Which of these 10 crystals that contain aluminium has an elastic constant C33 of 129 GPa, to within 8 GPa? To find out, we calculate the elastic constant C33 for one candidate at a time, using PBE in GPAW.

Here are the candidates together with their formation energies, taken from earlier calculations.

| candidate | structure | formation energy (eV/atom) |
|---|---|---|
| AlCo | CsCl type | -0.59 |
| AlF3 | R-3c | -3.49 |
| AlGaIn2Sb4 | P-4m2 | -0.14 |
| VAl3 | I4/mmm | -0.29 |
| AlN | wurtzite | -1.34 |
| Al2SbP | P-4m2 | -0.34 |
| GaAlAs2 | R3m | -0.41 |
| Al3Sb2As | I-4m2 | -0.25 |
| Al3P2N | P3m1 | -0.58 |
| AlIn4P5 | I-4 | -0.33 |

Let us use what is already known about crystals that contain aluminium. For these crystals, earlier results show that a higher formation energy mostly comes with a lower elastic constant C33, and this helps us decide which candidate to try. We begin the search with Al3P2N. The result is 223 GPa. To bring the value down, a crystal with a higher formation energy is needed. AlGaIn2Sb4, with a formation energy of -0.14 eV/atom, gives 63 GPa. A linear estimate from the last two results suggests a formation energy of about -0.32 eV/atom. Among the crystals still left, AlIn4P5 is nearest, at -0.33 eV/atom. Its result is 94 GPa. Since the value is too low, a crystal with a lower formation energy is chosen next. This is GaAlAs2, with -0.41 eV/atom, and it gives 132 GPa. This lies close enough to 129 GPa, so the search ends with this crystal after four runs.